The search concerns CaBr2 (Pnnm): which share of Br replaced by I gives a band gap of 3.55 eV, within 0.10 eV? It is carried out with PBEsol in CP2K. Only the settings 0, 12.5, 62.5, 75 and 100 % can be used for runs.

At 12.5 %, the first result is 3.88 eV. The value is too high, and the direction to go is not yet clear. A second run at 0 % gives 4.45 eV. Since the last step led away from the target, the search turns back. At 62.5 %, the result is 3.34 eV. 12.5 % and 62.5 % are neighbouring settings. The target of 3.55 eV lies between their results, but neither is within the tolerance. The closest is 62.5 %, with 3.34 eV. Linear interpolation between the two results puts the target at about 43 %.

A summary of every run is given below, in the order of execution.

```
share replaced (%)  band gap (eV)
12.5                         3.88
0                            4.45
62.5                         3.34
```